Calculations with r2SCAN in the unnamed code are used to find the biaxial strain in the plane normal to [001] at which the pressure of IrO2 (rutile) matches 3 GPa, with a tolerance of 1 GPa. Runs were possible at -0.74, +0.27, +1.27 and +1.6 % only, and the discussion below is confined to these settings.

At +1.27 %, the initial calculation yields a value of -4 GPa. At +0.27 %, the calculation gives -1 GPa. This setting was selected because the preceding value was too low and because stretching a crystal lowers the pressure in it.

A straight line through the last two results reaches the target at about -1.06 %. The nearest available setting is -0.74 %, which gives 2 GPa. With this result, the target of 3 GPa is met within the tolerance, and the search concludes after three runs.